Finding the biaxial strain in the (001) plane that gives Hf2TaNbC4 (C2/m) the volume per atom we want

For Hf2TaNbC4 (C2/m), we look for the biaxial strain in the (001) plane that brings the volume per atom to 11.777 Å³, within 0.010 Å³. Each run uses PET-OMat-S in UPET. The settings we can actually compute are -1.5, -1, -0.5 and 0 %, and that is the full list.

Running first at 0 %, we get 11.863 Å³. Right now we are too high. Here the physics helps: stretching a crystal usually gives it more volume. That points us to -0.5 %, which gives 11.775 Å³. We are within the tolerance now, so we can stop. In total it takes two runs. Reading between the runs, we'd reach exactly 11.777 Å³ at about -0.489 %.